Which of 9 crystals of space group P-4m2 that contain sulfur has a band gap of 0.64 eV, to within 0.08 eV? To answer this, candidates are calculated one after another with PBEsol, using CP2K. The candidates and their volumes per atom, as known from earlier calculations, are summarised below.

```
candidate  volume per atom (Å³)
MgCdS2                   24.099
TiSnS4                   20.178
Cd2SeS                   26.818
ZrTiS4                   18.982
Zr2SiGeS2                17.071
Cd2TeS                   29.734
ZrHfS4                   19.872
MgZnS2                   21.210
HfTiS4                   18.745
```

Among crystals of space group P-4m2 that contain sulfur, earlier results indicate that a larger volume per atom mostly goes with a larger band gap. The selection of candidates is guided accordingly.

The first candidate is HfTiS4, whose band gap comes out as 0.21 eV.

The result lies below the target. Accordingly, MgZnS2 was selected, whose volume per atom of 21.210 Å³ is larger. Its calculation yielded 2.36 eV.

The last two results, taken on a straight line, point to a volume per atom of approximately 19.238 Å³. This is best matched among the remaining crystals by ZrTiS4, with 18.982 Å³. The result was 0.18 eV.

A straight line through the last two results places the target at a volume per atom of about 19.452 Å³. Of the remaining candidates, ZrHfS4 comes nearest, at 19.872 Å³, and it gave 0.65 eV.

As this agrees with the target of 0.64 eV, the crystal in question is the one sought, found after four runs.